Problem: which of 11 crystals that contain tantalum has a formation energy of -2.45 eV/atom, to within 0.10 eV/atom? We calculate the formation energy with vdW-DF-C09 in SIESTA 5.4.2, one candidate at a time. The table below lists the volume per atom for each candidate, taken from earlier calculations.

\begin{tabular}{lrr}
\hline
candidate & structure & volume per atom (Å³) \\
\hline
TaVSe5 & P-1 & 21.59 \\
TaNbW4 & Cmmm & 16.33 \\
Ta3AlCo6Ir2 & Cm & 13.03 \\
Ba2TaAlO6 & Fm-3m & 12.64 \\
Ca2TaBiO6 & P2\_1/c & 13.86 \\
TaNb2SbO10 & Pm & 14.06 \\
TaNbP2 & P-6m2 & 15.70 \\
Sr3LaTaAl3O12 & Amm2 & 11.46 \\
TaNb2AsO10 & Pm & 13.48 \\
TaNb2PO10 & Pm & 13.01 \\
TaCuO3 & R-3c & 11.01 \\
\hline
\end{tabular}

For crystals that contain tantalum, earlier results suggest a simple rule: a larger volume per atom usually means a higher formation energy. We let this rule steer the search.

Starting with TaNbW4, we find a formation energy of -0.07 eV/atom. The value exceeds the target. Next is Sr3LaTaAl3O12, with a smaller volume per atom, namely 11.46 Å³. The calculation gives -3.46 eV/atom. A linear estimate from the last two points suggests a volume per atom near 12.91 Å³. The closest remaining candidate is TaNb2PO10, at 13.01 Å³, which gives -2.54 eV/atom. This crystal matches the target of -2.45 eV/atom, and the search ends after three runs.